## Finding the strain along [0001] under uniaxial stress at which Ni2Cu3 (R-3m) reaches a given density

Question: which strain along [0001] under uniaxial stress gives Ni2Cu3 (R-3m) a density of 9.28 g/cm³, to within 0.01 g/cm³? Runs with the unnamed plane-wave code at the PBEsol level settle it. No setting other than 0, +1, +2 and +3 % can be run.

The run at 0 % comes first and gives 9.42 g/cm³. +2 % is run next, because the value is too high and stretching a crystal usually lowers its density. It gives 9.32 g/cm³.

From a straight line through the last two runs, the estimate is +2.8 %. The run at +3 %, nearest to it, gives 9.28 g/cm³. That is within tolerance, so no further run is needed. The search took three runs.